We seek the strain along [001] under uniaxial stress at which Cr2Al (I4/mmm) has a volume per atom of 12.91 Å³, within 0.01 Å³. The answer comes from PET-OMat-S calculations in UPET. We can compute results at 0, +0.5, +1 and +1.5 %, and at no other setting.

The first run, at 0 %, gives 12.85 Å³.

The value so far is too low. It is known that stretching a crystal usually gives it more volume. The next run therefore used +1 % and gave 12.91 Å³.

The target of 12.91 Å³ is reached at +1 %, with 12.91 Å³.